The goal is to find, among 8 crystals with the spinel structure, one with a density of 5.61 g/cm³ ± 0.08 g/cm³. Each candidate is calculated with PET-OMat-S+D3(BJ) in UPET 0.3.1.

The table below lists the known mean atomic mass for every candidate.

<table>
<tr><th>candidate</th><th>mean atomic mass (u)</th></tr>
<tr><td>CdRh2O4</td><td>54.6</td></tr>
<tr><td>Lu2MnS4</td><td>76.2</td></tr>
<tr><td>Mg2GeO4</td><td>26.5</td></tr>
<tr><td>ZnAl2S4</td><td>35.4</td></tr>
<tr><td>ZnAl2O4</td><td>26.2</td></tr>
<tr><td>ZnAl2Se4</td><td>62.2</td></tr>
<tr><td>Mg2TiO4</td><td>22.9</td></tr>
<tr><td>Y2ZnS4</td><td>53.1</td></tr>
</table>

Among crystals with the spinel structure, a higher mean atomic mass has mostly gone with a higher density in earlier results. The search uses this to pick candidates.

For ZnAl2S4, the first candidate, the calculated density is 3.32 g/cm³. Since the value is too low, we choose Lu2MnS4, whose mean atomic mass is higher at 76.2 u. The result is 5.65 g/cm³. This crystal meets the target of 5.61 g/cm³ within tolerance, so the search stops.